### How the strain along [001] under uniaxial stress can be chosen to give Sc2AlN3 (I4/mmm) a required shear modulus

We wish to determine the strain along [001] under uniaxial stress that brings the shear modulus of Sc2AlN3 (I4/mmm) to 160.0 GPa, to within 0.6 GPa. The calculations are made in Quantum ESPRESSO 7.5 with PBEsol. In the present case, a calculation can be run at 0, +1.5, +3 and +4.5 % only.

At +1.5 %, the calculated value is 163.8 GPa. We are above the target, and from one result we cannot yet tell the direction. We therefore calculate at +3 % as well, with the result 159.9 GPa. This is within the tolerance of the target, so the search ends here after two runs.